**Finding the pressure that gives Sb2Te3 (R-3m) a chosen volume per atom**

The aim here is to find the pressure that gives Sb2Te3 (R-3m) a volume per atom of 28.9 Å³ within 0.2 Å³. All calculations were done with r2SCAN+D3(BJ) in VASP 6.6.1. Only 0, 2, 4, 6 and 8 GPa can be used as settings.

The first run, at 0 GPa, gives 32.7 Å³. The value so far is too high. Since pressure lowers the volume per atom, I moved to 4 GPa, which gave 29.8 Å³. Drawing a straight line through the two most recent results puts the target at roughly 5.2 GPa. The nearest setting I can use is 6 GPa. It gives 28.9 Å³. This is within the tolerance of the target, so I stopped the search here.